Finding a crystal with a wanted band gap among crystals that contain fluorine

This search goes through 13 crystals that contain fluorine to find one with a band gap of 3.84 eV, within 0.20 eV. The band gap is calculated with vdW-DF-cx in SIESTA, one candidate at a time.

The mean atomic mass of each candidate is already known, as listed in the table below.

```
candidate  structure  mean atomic mass (u)
SnF4          I4/mmm                  38.9
BaCdAsF       P4/nmm                  85.9
SrMgF4        P4/nmm                  31.3
K2NaRhF6       Fm-3m                  31.8
BaMgAsF       P4/nmm                  63.9
TlCuF4          R-3m                  57.3
MgF2        P6_3/mmc                  20.8
BaHgAsF       P4/nmm                 108.0
CF4             C2/c                  17.6
CdF2        fluorite                  50.1
BaZnAsF       P4/nmm                  74.2
SrCdF4        P4/nmm                  46.0
K2NiF6         Fm-3m                  27.9
```

What do earlier results for crystals that contain fluorine tell us? Mostly, a higher mean atomic mass goes together with a smaller band gap, and we will let this guide the choice. As a first try, CdF2 gives 3.05 eV. Because the result is too low, we choose SrCdF4, whose mean atomic mass of 46.0 u is lower. Its result is 3.78 eV. This is the crystal we were looking for, so the search is finished.